We want to find, among 10 crystals that contain arsenic, one with a Young's modulus of 54.22 GPa give or take 2.00 GPa. Each candidate is calculated in turn using SevenNet with SevenNet-0.

Each candidate's volume per atom is known from previous calculations and is listed below.

```
candidate          volume per atom (Å³)
Ga3In3SbAs5 (Pm)                 27.690
Al4As3P (Pm-3m)                  18.055
In3TlAs4 (P3m1)                  30.448
TaNb5As2P4 (Imm2)                16.811
Al3SbAsP (Cm)                    24.259
Al2GaBAs4 (P3m1)                 20.995
Al7Sb2As2P3 (R3m)                23.853
MnCr2As3 (P-3m1)                 16.090
Ga3InAs4 (P-43m)                 25.164
Ga7As2P5 (R3m)                   21.585
```

Among crystals that contain arsenic, a larger volume per atom has mostly gone with a lower Young's modulus in earlier results, and the search uses this to choose candidates.

The first candidate is TaNb5As2P4, and its Young's modulus comes out at 167.05 GPa.

The result is above the target. Next is In3TlAs4, whose volume per atom is larger at 30.448 Å³, and it comes out at 39.03 GPa.

A straight line through the last two results puts the target at a volume per atom of about 28.830 Å³. Of the candidates left, Ga3In3SbAs5 comes nearest with 27.690 Å³, and it gives 50.01 GPa.

Going by a straight line through the last two points, the target should sit at a volume per atom of about 26.633 Å³. The best match still available is Ga3InAs4, with 25.164 Å³. Its result is 59.75 GPa.

The search ends here without a match. Based on the results so far and the rule that guided the search, the wanted crystal should have a volume per atom between 25.164 Å³ and 27.690 Å³, but none of the untried candidates falls in that range. The closest result came from Ga3In3SbAs5, at 50.01 GPa.